# Finding the biaxial strain in the (001) plane at which SiO2 (rutile) reaches a given volume per atom

The task is to determine at which biaxial strain in the (001) plane the volume per atom of SiO2 (rutile) comes to 7.38 Å³ within 0.01 Å³. Each run is a non-SCC DFTB calculation in DFTB+ 25.1. Runs are available only at -0.75, 0, +0.75 and +1.5 %, and no intermediate settings may be used.

Starting at +1.5 %, we find 7.68 Å³. At this stage the value is too high. It is known that stretching a crystal usually gives it more volume, and so the setting +0.75 % should bring the value closer to the target. The run gives 7.58 Å³. A linear estimate from the last two points puts the target at roughly −0.75 %, so the next run is at −0.75 %, the nearest setting we can use. It yields 7.38 Å³. This is within the tolerance of the target, so the search ends here.